The effective hole mass of crystals that contain indium: looking for a match

The task is to find, among 10 crystals that contain indium, a crystal with an effective hole mass of 0.56 mₑ give or take 0.02 mₑ. We work through the candidates one by one, using PBEsol+D3(BJ) in SIESTA 5.4.2.

For each candidate, the band gap is already known from earlier calculations. The values are collected in the following table.

```
candidate          band gap (eV)
AlGa3In2N6 (Cm)             1.12
GaInS2 (R3m)                0.99
AlGaInP3 (Cm)               1.42
Cs2InBiF6 (Fm-3m)           1.58
GaInSe2 (R3m)               0.31
Ga2InN3 (Cm)                0.88
AlIn2As2P (Imm2)            0.68
AlGa2InO6 (Cm)              2.17
AlIn5P6 (P3m1)              1.08
In3BP4 (P-43m)              0.51
```

Among crystals that contain indium, a larger band gap usually goes with a larger effective hole mass, according to earlier results. This helps us decide which candidate to try next.

First up is AlIn5P6. Its effective hole mass is 0.22 mₑ. Too low. The next candidate should have a larger band gap, so we pick AlGaInP3, with 1.42 eV, and get 0.26 mₑ. The value lies below the target, so we turn to Cs2InBiF6, whose band gap of 1.58 eV is larger. It comes out at 0.27 mₑ. We are too low, which points to a crystal with a larger band gap. With 2.17 eV, AlGa2InO6 fits, and it gives 2.82 mₑ. Here the search stops. If we follow the rule that guided it and take the results so far into account, the wanted crystal should have a band gap no lower than 1.58 eV and no higher than 2.17 eV. No untried candidate lies in that interval. Our closest result was for Cs2InBiF6, which gave 0.27 mₑ.